### Films with (10-10) faces: selection by minimum direct gap

Objective: a minimum direct gap of 3.1 eV ± 0.1 eV among 8 films with (10-10) faces. Method: PBE in GPAW, one candidate per run.

The mean nearest-neighbour distance of each candidate is known from earlier calculations and is listed below.

```
candidate             crystal structure                     film  mean nearest-neighbour distance (Å)
Mg3Cd3Te2SeS3(10-10)               P31m                   13.0 Å                               2.5274
Mg3Te2Se(10-10)                       –  12 Å, Se at the surface                               2.6621
AlIn5N6(10-10)                     P31m                   10.5 Å                               2.0402
GeTe(10-10)                           –   7 Å, Te at the surface                               2.8029
Li3YBi2(10-10)                    P-3m1                    8.1 Å                               2.8743
CuI(10-10)                     wurtzite                   14.9 Å                               2.5999
ScAl3O6(10-10)                    P-3m1                    8.2 Å                               1.8568
HgSe(10-10)                      P3_221                    4.9 Å                               2.6585
```

Earlier results for films with (10-10) faces show that those with a larger mean nearest-neighbour distance mostly have a smaller minimum direct gap. This guides the choice of candidates.

The search begins with HgSe(10-10), for which the result is 0.9 eV. Too low. Moving to a smaller mean nearest-neighbour distance, ScAl3O6(10-10) (1.8568 Å) is calculated and yields 3.1 eV. This crystal meets the target, and no further candidates need to be checked.